Pressure that gives AlB7N8 (Imm2) the wanted minimum direct gap

At which pressure does the minimum direct gap of AlB7N8 (Imm2) come to 2.60 eV? The answer is found by calculations with LDA in CP2K. A deviation of up to 0.01 eV is accepted. Only the settings 0, 1.5, 3 and 6 GPa are available for runs.

The search starts at 0 GPa. The result is 2.74 eV. The first run used the setting at one end of the range, and its value is too high. Only settings on one side of it remain. The next run uses 3 GPa. It gives 2.63 eV. The last step went in the right direction but not far enough. The next run goes further, to 6 GPa. It gives 2.59 eV. The target of 2.60 eV is reached within the tolerance. The search stops after three runs.